One by one, 11 crystals that contain silver are calculated with PBE+U in VASP, with the goal of finding a formation energy of -1.262 eV/atom within 0.050 eV/atom. Each candidate's mean atomic mass, known beforehand, appears in the table below.

```
candidate    structure  mean atomic mass (u)
V2CuAgO6          Cmcm                 36.93
Mn9CuAg2O16       C222                 36.78
MnFeAgF6          P321                 36.96
Cs2V3AgF12        R-3m                 41.92
CoAg5Si2O8          C2                 48.90
CrAgSi2O6         C2/c                 31.20
CdCoAgF6         P-31c                 43.69
Gd3Ag2As3     P6_3/mmc                114.03
CrNiAg2O4         C2/c                 48.80
LiFe2AgO4         Imma                 36.31
FeAg2GeO4           Pc                 51.03
```

Earlier results give a useful pointer here: among crystals that contain silver, those with a higher mean atomic mass tend, in most cases, to have a higher formation energy as well. Starting with LiFe2AgO4, we obtain a formation energy of -1.432 eV/atom. As the value is too low, the next candidate should have a higher mean atomic mass. For Cs2V3AgF12, with 41.92 u, the calculation gives -3.029 eV/atom. The result for Cs2V3AgF12 moved away from the target, against the rule of thumb, so the mean atomic mass is evidently not all that matters. The search continues. Being below the target, this result leads us to FeAg2GeO4, which has a higher mean atomic mass of 51.03 u. The calculation returns -1.282 eV/atom. Since this result falls within the tolerance, this is the crystal that was sought, found after three runs.